The task: among 12 crystals of three elements, find one with a volume per atom of 10.81 Å³, within 0.60 Å³. Each candidate takes a PBE+U calculation in VASP 6.6.1, run one after another.

The mean atomic mass of every candidate is already known:

| candidate | structure | mean atomic mass (u) |
|---|---|---|
| EuGa3Ni10 | Fmm2 | 68 |
| NaFe5F12 | Cmmm | 29 |
| GdAg12Rh | Fm-3c | 111 |
| Mn3Ge2O8 | P2_1/c | 34 |
| LuVO3 | Pnma | 55 |
| Gd3BrO4 | Cmcm | 77 |
| GdNi9As5 | P6_3/mmc | 71 |
| Eu3In3Bi4 | I-43d | 164 |
| Ti4TeO3 | P-6m2 | 46 |
| V3O7F | Cmmm | 26 |
| Eu3VB7 | Cmcm | 53 |
| Eu2Ge4Sn3 | Cmce | 106 |

We can use a trend from earlier results: in crystals of three elements, a higher mean atomic mass usually comes with a larger volume per atom.

1. First comes Eu3In3Bi4: 34.07 Å³.
2. Since the value is too high, the next candidate has a lower mean atomic mass: NaFe5F12 with 29 u, giving 12.87 Å³.
3. Too high. We pick a crystal with a lower mean atomic mass, V3O7F (26 u), and get 10.59 Å³.

That is close enough to the target of 10.81 Å³, so this crystal is the answer.